This entry determines, by calculations with PBEsol in the unnamed plane-wave code, the share of Nb replaced by V that brings the lattice parameter a of Nb6CoRh (Pm-3) to 4.881 Å within 0.020 Å. Runs can be performed only at 0, 16.7, 50, 83.3 and 100 %.

The initial run is made at 100 % and gives 4.658 Å. The search began at the end of the range. That first value was too low. So the remaining settings all lie on one side. Next comes 50 %, which gives 4.874 Å. This falls within the tolerance of the target, so the search ends.